We now seek, among 16 crystals of four elements, a crystal with a mean nearest-neighbour distance of 2.8772 Å, allowing 0.0400 Å. The mean nearest-neighbour distance is obtained with PBEsol in VASP for one candidate after another.

The table below gives the mean atomic mass of each candidate, which is known beforehand.

| candidate | structure | mean atomic mass (u) |
|---|---|---|
| CuSeCN | R3m | 42 |
| ScGeSbTe4 | P2 | 107 |
| GaIn3Bi3As | Pmm2 | 140 |
| NaMgCuTe2 | P-4m2 | 73 |
| ScSnSe2I | I-4m2 | 90 |
| NaLiBrCl | R3m | 36 |
| Ba2LaNbO6 | Fm-3m | 60 |
| MnFe2CoGe2 | P3m1 | 62 |
| NaLu2CuO4 | I-4m2 | 63 |
| Si3Ge2SnN8 | C2 | 33 |
| Ti2FeNiO6 | R3 | 31 |
| TiTaNb2C2 | P3m1 | 73 |
| ZrTi2CoSi4 | Pm | 45 |
| ZrTa2NiSi4 | Pm | 78 |
| MgCd4HgSe6 | Cm | 96 |
| Ti2Nb3WN6 | P3m1 | 54 |

Among crystals of four elements, a higher mean atomic mass has mostly gone together with a larger mean nearest-neighbour distance in earlier results, and the search makes use of this. For CuSeCN, the first candidate, the calculation gives a mean nearest-neighbour distance of 1.5096 Å. Since the value is too low, the next candidate is ScGeSbTe4, with a higher mean atomic mass of 107 u. Its result is 2.8619 Å. The result meets the target of 2.8772 Å within the tolerance, and this crystal is the one sought.